### Finding a crystal with a set shear modulus among crystals of space group C2

The task was to find, among 9 crystals of space group C2, one whose shear modulus was 18 GPa within 1 GPa. Candidates were calculated one at a time with PBEsol in the unnamed plane-wave code.

Earlier calculations had given the volume per atom for every candidate, as listed below.

```
candidate	volume per atom (Å³)
YTiTa2O8	11.219
Li2Ga2Se3S	22.126
In2Ag2TeSe3	28.632
ZnHg2Te3	28.424
ZnSi2SnO7	11.324
Al2Cu2TeS3	19.957
Mg2Ge2AsP3	22.560
Ge3CO8	12.276
AlGa2In3Sb4P2	28.393
```

Earlier results for crystals of space group C2 showed that those with a larger volume per atom mostly had a lower shear modulus, and this guided the choice. We started with AlGa2In3Sb4P2, which gave 28 GPa. Too high: the next choice was In2Ag2TeSe3, whose volume per atom was larger at 28.632 Å³. The result was 14 GPa. To bring the value up, we picked ZnHg2Te3, with a smaller volume per atom of 28.424 Å³, and obtained 17 GPa. ZnHg2Te3 met the target with 17 GPa, after three runs.